### Target lattice parameter b of Ta2O5 (Cmmm): search over pressure

For Ta2O5 (Cmmm), the pressure is varied until the lattice parameter b is 12.99 Å within 0.01 Å. All runs use PBE in ABINIT. The settings open to calculation are 0, 2.5, 5 and 7.5 GPa, and no others.

At 0 GPa the result is 13.14 Å.

The current value is too high. It is known that pressure usually shortens the lattice parameters. The next setting is therefore 5 GPa, giving 13.04 Å.

By a straight line through the last two runs, the target lies near 7.5 GPa. At 7.5 GPa, the nearest available setting, the result is 12.99 Å.

This is within the tolerance. The search is complete after three runs.